To find a density of 14.291 g/cm³ within 0.400 g/cm³ among 13 crystals of two elements, the candidates are calculated one by one with r2SCAN in the unnamed code.

For all candidates, the mean atomic mass is already available, as listed below.

| candidate | structure | mean atomic mass (u) |
|---|---|---|
| AlAu2 | P6_3/mmc | 140.3 |
| Pd3Pt | P-6m2 | 128.6 |
| PtRu9 | P-6m2 | 110.5 |
| Ti3In | P6_3/mmc | 64.6 |
| LuHg | CsCl type | 187.8 |
| Ta2S5 | Cmmm | 74.6 |
| AlN | wurtzite | 20.5 |
| HfAl2 | P6/mmm | 77.5 |
| Al3Ag2 | P-3m1 | 59.3 |
| Li2Al | Cmcm | 13.6 |
| WO2 | P4_2/mnm | 71.9 |
| InCu | P-3m1 | 89.2 |
| ZrS2 | fluorite | 51.8 |

Among crystals of two elements, a higher mean atomic mass mostly goes with a higher density, according to earlier results. The search makes use of this. The calculation for WO2, taken first, yields 10.865 g/cm³. Too low a value calls for a higher mean atomic mass, so Pd3Pt (128.6 u) follows. It gives 14.162 g/cm³. This crystal matches the target 14.291 g/cm³, so the search stops here after two runs.